# Which of the crystals that contain aluminium has the wanted formation energy

Find which of 12 crystals that contain aluminium has a formation energy within 0.10 eV/atom of -0.86 eV/atom. Each candidate is calculated in turn, using MACE-MPA-0 in MACE 0.3.16. The candidates and their mean nearest-neighbour distances, as found in earlier calculations, are given in the table.

```
candidate            mean nearest-neighbour distance (Å)
GdAlGa2O6 (R3)                                    1.9617
CaAl2SiPb (P3m1)                                  2.6737
TaNbAl6 (C2/m)                                    2.6682
Li3AlGa2Se3S3 (Cm)                                2.5461
ScAlBi2O6 (P4/mmm)                                2.0856
LaAlO3 (R-3c)                                     2.0375
Al4CoCu (C2/m)                                    2.5784
AlBiO3 (R3c)                                      1.9844
ZnAl4Ni (I422)                                    2.5442
Sc3Al3Ga2B4N12 (P3)                               1.7296
Mn3AlC (Pm-3m)                                    2.0772
Al4CuAu (Cccm)                                    2.6167
```

Earlier results suggest that, for crystals that contain aluminium, a larger mean nearest-neighbour distance usually comes with a higher formation energy, so we choose accordingly.

We begin with Al4CuAu, which gives -0.19 eV/atom. Since the value exceeds the target, we choose a smaller mean nearest-neighbour distance: Li3AlGa2Se3S3 (2.5461 Å), which gives -0.91 eV/atom. This is the crystal we were looking for, so the search ends here.